This section determines the biaxial strain in the (010) plane at which Li4TeO5 (P-1) attains a minimum direct gap of 3.15 eV, with a tolerance of 0.01 eV. All runs use PW91 in GPAW 26.7.0. The crystal structures had been relaxed beforehand with a different method, PBEsol. The settings open to calculation are -4.5, -3, -1.5 and 0 %.

We begin at −1.5 %. The result is 3.12 eV. This is too low. One run does not show which way to go, so a second run follows at 0 %. It gives 3.08 eV. A linear estimate from the last two runs puts the target near −2.6 %. We run at −3 %, the closest available setting, and obtain 3.16 eV. This lies within the tolerance. The search ends here.

The table below lists all runs described above in the order in which they were made.

| strain (%) | minimum direct gap (eV) |
|---|---|
| −1.5 | 3.12 |
| 0 | 3.08 |
| −3 | 3.16 |